To find the biaxial strain in the (100) plane that brings the maximum zone-centre phonon frequency without LO shift of Sc3In2N5 (Immm) to 603.7 cm⁻¹ within 2.0 cm⁻¹, runs with r2SCAN in the unnamed code are made at several settings. Runs could be performed at -1.5, 0, +1.5 and +3 % and at no other settings.

The search begins at 0 %, which gives 614.4 cm⁻¹.

With the result too high and no direction yet known, a second run is made at +1.5 %, giving 603.8 cm⁻¹.

The result falls within the tolerance, which concluded the search.